Crystals that contain ruthenium with a given density of states near the Fermi level

Which of 11 crystals that contain ruthenium has a density of states near the Fermi level of 0.999 states/eV per atom, within 0.030 states/eV per atom? The density of states near the Fermi level is calculated for one candidate at a time with r2SCAN in VASP 6.6.1. All structures are those obtained by prior relaxation with PBE.

Known values of mean atomic mass for the candidates are as follows.

| candidate | mean atomic mass (u) |
|---|---|
| BaSrHfRuO6 (F-43m) | 60.1 |
| PtRu2 (C2/c) | 132.4 |
| NiIrRu2 (P3m1) | 113.3 |
| Sr2RuPbO6 (I4/m) | 58.0 |
| TiRuPb2O6 (Pmm2) | 65.9 |
| Co2CuRu (Cm) | 70.6 |
| Sc2RuBiO6 (R3) | 49.6 |
| FeRuSb2O6 (C2/m) | 49.6 |
| CoNiRuSi6 (P3m1) | 43.0 |
| CoIrRuSi6 (P3m1) | 57.9 |
| ZnRu3N (Pm-3m) | 76.5 |

Earlier results for crystals that contain ruthenium show that those with a higher mean atomic mass mostly have a higher density of states near the Fermi level, which guides the choice of candidates.

FeRuSb2O6 is taken first and gives 0.337 states/eV per atom.

Since the value is too low, NiIrRu2 follows, with its higher mean atomic mass of 113.3 u. The result is 0.986 states/eV per atom.

This crystal meets the criterion, and the search concludes after two runs.